The aim here is to find the pressure at which the lattice parameter a of Mo2SiGe3 (Pm) reaches 5.950 Å, within 0.010 Å. This is done with calculations using CHGNet 0.3.0 in the chgnet package. No settings other than 0, 5, 10 and 15 GPa can be used in the calculations.

Starting at 0 GPa, the calculated value is 6.148 Å. Because pressure usually shortens the lattice parameters, and the value at this point is too high, it makes sense to move to 10 GPa. This run gave 6.004 Å. A straight line through the last two runs reaches the target at about 13.7 GPa. The nearest setting available is 15 GPa, which gives 5.953 Å. The result is within the tolerance, so the search is complete after three runs.